# Finding the thickness of a film with (10-10) faces at which InP (wurtzite) reaches a target band gap

Calculations with r2SCAN in the unnamed plane-wave code were used to determine the thickness of a film with (10-10) faces at which InP (wurtzite) attains a band gap of 1.36 eV, within 0.04 eV. Only the settings 3.6, 7.1, 10.7 and 14.2 Å are accessible in the present set of runs.

We started at 7.1 Å, which gives 1.54 eV. A second run at 3.6 Å, made because the first value was too high and the direction not yet known, yields 2.10 eV. Because the previous step led away from the target, we tried 10.7 Å instead, which yields 1.38 eV. The result agrees with the target of 1.36 eV within the tolerance, so the search stopped here.